## Choice of the pressure for a given volume per atom of BiSbO4 (P-4m2)

We search for the pressure that brings the volume per atom of BiSbO4 (P-4m2) to 12.297 Å³ ± 0.050 Å³. All runs use PBEsol in Quantum ESPRESSO. Only the settings 0, 5, 10 and 15 GPa can be used.

A first calculation at 0 GPa yields 12.745 Å³.

So far the value is too high. We know that pressure lowers the volume per atom. The search therefore moves to 10 GPa and obtains 11.981 Å³.

From a straight line through the last two points, the target lies at about 5.9 GPa. The run at 5 GPa gives 12.320 Å³.

That is close enough to 12.297 Å³. No further runs are needed.